Selecting from crystals that contain zirconium by their densities

The target is a density of 4.4 g/cm³, with a tolerance of 0.2 g/cm³, and the candidates are 14 crystals that contain zirconium. Their density is calculated one by one with MACE-MPA-0 in MACE. The table below lists the candidates together with their mean atomic mass, which is already known.

| candidate | structure | mean atomic mass (u) |
|---|---|---|
| Zr5Mn5Si6 | P31m | 56.21 |
| ZrSi2N4 | Cc | 29.06 |
| ZrTiNb2N4 | C2/m | 47.62 |
| LaZrAlPbO6 | F-43m | 56.03 |
| Zr2Co3Os | R-3m | 91.58 |
| Zr3MoN4 | P-6m2 | 53.21 |
| ZrHgCO | P3m1 | 79.96 |
| Zr3Ti3WN7 | Cm | 49.94 |
| BaZr2PbO6 | Cmcm | 62.30 |
| ZrTi2NbN4 | P4mm | 41.99 |
| SrCaZrTiO6 | I-4 | 36.28 |
| Zr2HfTaN4 | P-6m2 | 74.74 |
| ZrHf3C3N | Pmmm | 84.59 |
| Zr5NbN6 | P-3m1 | 52.76 |

Earlier results suggest a useful rule for crystals that contain zirconium: where the mean atomic mass is higher, the density is mostly higher as well. The search followed this rule in choosing candidates.

1. Starting with ZrHf3C3N, the calculated density is 11.3 g/cm³.
2. Since the result lies above the target, the next candidate should have a lower mean atomic mass. This is ZrSi2N4, with 29.06 u, and its calculation gives 4.4 g/cm³.

This value meets the target within the tolerance, so this crystal is the one being looked for.